We want the strain along [0001] under uniaxial stress at which the band gap of GaN (wurtzite) comes to 2.826 eV, give or take 0.010 eV. Calculations with HSE06@PBE in GPAW 26.7.0 should tell us. All structures used here come from an earlier relaxation with PBE. We can run the calculations at -2, -1, 0, +1 and +2 % and at no other settings.

Starting point: 0 %, which gives 2.920 eV. That is too high, and one run does not show which way to move, so the second run goes at −1 %. It gives 2.978 eV. A linear estimate from the last two points puts the target near +1.6 %, so we run the closest setting, +2 %, and get 2.729 eV. From the last two runs, a linear estimate lands at about +0.8 %. The closest setting we can use is +1 %. Result: 2.824 eV. The search ends here, since this is within the tolerance. Total: four runs.